We sought to identify which of 13 films with (0001) faces that contain silicon has a density of states near the Fermi level of 0.56 states/eV per atom, to within 0.02 states/eV per atom, by calculating the density of states near the Fermi level of one candidate at a time with PBEsol in VASP 6.6.1.

The mean nearest-neighbour distance of each candidate, as obtained in earlier calculations, appears in the table below.

```
candidate,crystal structure,film,mean nearest-neighbour distance (Å)
AlMoSi(0001),P3_212,8.8 Å,2.544
NbSi2(0001),–,"9 Å, Nb at the surface",2.563
TaSi2(0001),P6_222,10.9 Å,2.575
NiRh2Si2(0001),–,"10 Å, Ni at the surface",2.347
PtRh2Si2(0001),–,"10 Å, Pt at the surface",2.380
VCrSi4(0001),–,"8 Å, Cr at the surface",2.418
Rh3Si2(0001),–,"10 Å, Rh at the surface",2.393
VSi2(0001),P6_422,4.2 Å,2.428
TaNbSi4(0001),–,"9 Å, Ta at the surface",2.577
NbVSi4(0001),–,"8 Å, Nb at the surface",2.498
TaSiGe(0001),P3_212,11.1 Å,2.589
NiSi2(0001),CdI2 type,10.6 Å,2.369
VWSi4(0001),–,"8 Å, W at the surface",2.469
```

Earlier data for films with (0001) faces that contain silicon suggest that the mean nearest-neighbour distance and the density of states near the Fermi level vary together: where the mean nearest-neighbour distance is larger, the density of states near the Fermi level is mostly higher as well. The choice of candidates followed this pattern.

NbVSi4(0001) was calculated first, with a density of states near the Fermi level of 0.76 states/eV per atom. To lower the value, a candidate with a smaller mean nearest-neighbour distance was selected. Rh3Si2(0001), with 2.393 Å, gave 0.54 states/eV per atom. As the value lies within the tolerance, this is the crystal sought, found after two runs.